Finding the pressure that gives K2SrNiN6O12 (Fm-3) a chosen lattice parameter a

The question here is which pressure brings the lattice parameter a of K2SrNiN6O12 (Fm-3) to 10.0703 Å, with a tolerance of 0.0200 Å. The runs were done with PBEsol in GPAW 26.7.0. Keep in mind that runs can be done only at 0, 1.5, 3 and 4.5 GPa.

Starting at 0 GPa, we get 10.3988 Å.

The current result is too high. We know that pressure usually shortens the lattice parameters, so we move to 3 GPa, and the value there is 10.1710 Å.

A straight line through the two latest results hits the target at about 4.3 GPa. The closest setting is 4.5 GPa, with a result of 10.0817 Å.

This meets the target of 10.0703 Å within the tolerance, so no further runs are needed. In total the search took three runs.